## Finding the pressure that gives FeNi (P4/mmm) a target volume per atom

This search aims to find the pressure at which FeNi (P4/mmm) attains a volume per atom of 11.13 Å³, to within 0.02 Å³, using r2SCAN calculations in VASP 6.6.1. Only the settings 0, 2, 4 and 8 GPa were available for the calculations, and any answer must be drawn from them.

We begin at 8 GPa, which yields 10.72 Å³. The value so far was too low. Because pressure lowers the volume per atom, the next run used 4 GPa, which gave 10.92 Å³. A straight line through the last two runs reaches the target at about -0.2 GPa. The nearest available setting is 0 GPa, which gives 11.14 Å³. The value is therefore acceptable, and the search concludes after three runs in total.